# Reaching a target volume per atom for ZrO2 (P4_2/nmc) by adjusting the share of Zr replaced by Ti

In this example we search for a value of the share of Zr replaced by Ti. At that value, the volume per atom of ZrO2 (P4_2/nmc) should be 11.07 Å³, give or take 0.07 Å³. We use PBEsol in Quantum ESPRESSO for every run. Only the following settings can be chosen for a run: 0, 25, 50, 75 and 100 %.

The first run is at 75 %. It gives 10.12 Å³.

The result is below the target. We do not yet know the direction to move. We try 25 % and get 10.92 Å³.

We moved in the right direction, but not far enough. The next run is further on, at 0 %. It gives 11.09 Å³.

We have hit the target within the tolerance. The search is over.